I looked for a crystal among 15 crystals of space group Imm2 that contain molybdenum whose formation energy is −0.173 eV/atom to within 0.040 eV/atom, computing one at a time with PBEsol in VASP.

Each candidate's volume per atom, from earlier calculations:

```
candidate  volume per atom (Å³)
Ti2VMoN2                 11.695
Ti3MoN2                  12.187
ZrHfMoN3                 11.520
ZrMoP2                   15.972
Mo3SiO4                  10.875
HfNbMoN3                 10.706
TiNbMo2                  15.876
HfTaW2Mo2                17.277
TaNbMo2                  16.349
Ti2RuMoN2                11.386
TiMoP2                   14.361
HfMoP2                   15.669
TiRuMo2C2                11.897
W3MoSi7Ge                13.551
TiMoSi2                  14.367
```

The choice uses a trend from earlier results for crystals of space group Imm2 that contain molybdenum: where the volume per atom is larger, the formation energy is mostly higher too. Starting with Ti2VMoN2: −1.093 eV/atom. Fell short. Next, TaNbMo2, whose volume per atom is larger at 16.349 Å³, gives −0.148 eV/atom. This crystal fits, so the search stops.